Searching crystals of three elements for a wanted minimum direct gap

The task here is to pick out, from 10 crystals of three elements, one with a minimum direct gap of 2.131 eV to within 0.200 eV. The minimum direct gap is calculated one crystal after another, using HSE06 in the unnamed plane-wave code. Earlier calculations give the formation energy of every candidate, listed below.

```
candidate	formation energy (eV/atom)
HfZnN2 (P3m1)	-1.06
GaCuSe2 (I-42d)	-0.64
Ca2SnO4 (Pbam)	-2.53
ScTaO4 (P2/c)	-3.35
ScCuTe2 (I-42d)	-0.83
InPF6 (R-3)	-2.57
ScAgO2 (R-3m)	-2.40
CdSnO3 (R-3)	-1.46
Zn3HgSe4 (Cm)	-0.71
MgCN2 (R-3m)	-0.64
```

Guide for the choice: in earlier results for crystals of three elements, those with a higher formation energy mostly have a smaller minimum direct gap.

Candidate 1 is GaCuSe2, with a minimum direct gap of 1.359 eV.

That's too low, so next is a crystal with a lower formation energy: ScCuTe2, at -0.83 eV/atom. It gives 2.064 eV.

This crystal fits the target of 2.131 eV. The search ends here.